Which strain along [111] under uniaxial stress gives InAs (zinc blende) a density of 5.575 g/cm³, to within 0.004 g/cm³? Runs with PET-MAD-S 1.6+D3(BJ) in UPET 0.3.1 settle the question. For this task, you pick your runs from -1, 0, +1 and +2 % and from nothing else.

A first calculation at 0 % gives 5.628 g/cm³. So far the result is too high. We know that stretching a crystal usually lowers its density. This tells us which side to search, and the next run uses +1 %, which gives 5.601 g/cm³.

From a linear estimate, the target lies at about +2.0 %. You run the nearest setting, +2 %, which gives 5.573 g/cm³. With this result the search is complete.